A search was made for the share of La replaced by Y at which the Grüneisen parameter of KLaTe2 (R-3m) equals 0.928 to within 0.020, using PET-OMAD-S as implemented in UPET. Calculations are available only at 0, 33.3, 66.7 and 100 %, so the search is confined to these settings.

The value obtained at 66.7 %, the starting point, is 1.426. To learn how the value responds, a second run at 100 % follows the first, too high, result. It gives 1.427.

The previous step went the wrong way, so the setting was moved in the opposite direction, to 0 %, where the value is 0.928. This is close enough to the target of 0.928, and the search ended after three runs.

The runs described above are listed in the following table in the order in which they were carried out.

\begin{tabular}{lr}
\hline
share replaced (\%) & Grüneisen parameter at 300 K \\
\hline
66.7 & 1.426 \\
100 & 1.427 \\
0 & 0.928 \\
\hline
\end{tabular}